### A search of crystals of four elements for a given transverse speed of sound

The target is a transverse speed of sound of 2.80 km/s, within 0.06 km/s, among 11 crystals of four elements. Calculations with MACE-MPA-0 in MACE were done for one candidate at a time.

The following table lists the known mean atomic mass of each candidate.

| candidate | structure | mean atomic mass (u) |
|---|---|---|
| Ba4TiRuO8 | Cmmm | 59.0 |
| HfVCrN3 | I4mm | 53.9 |
| CaZnTeSe | P3m1 | 78.0 |
| Ga3In5Sb4P4 | Pm | 87.1 |
| LiGaPb2O6 | P-31m | 58.7 |
| AlGa2AsN2 | P3m1 | 44.9 |
| In5As2P2N | R3m | 80.0 |
| PtIrRuW | Pmm2 | 168.1 |
| MgZnSnO4 | Pmma | 38.9 |
| V2CoNiSi2 | P-4m2 | 45.9 |
| Ti3Al2MoN2 | P3m1 | 40.2 |

The choice of candidates was guided by earlier results for crystals of four elements, in which a higher mean atomic mass is mostly accompanied by a lower transverse speed of sound.

1. The search started with HfVCrN3, giving a transverse speed of sound of 3.17 km/s.
2. As this is too high, a crystal with a higher mean atomic mass was needed, and CaZnTeSe, at 78.0 u, gives 1.37 km/s.
3. The last two results give a linear estimate of about 58.9 u for the mean atomic mass. Among those left, Ba4TiRuO8 comes nearest at 59.0 u, and its result is 2.77 km/s.

This lies close enough to the target of 2.80 km/s, so the search ended with this crystal after three runs.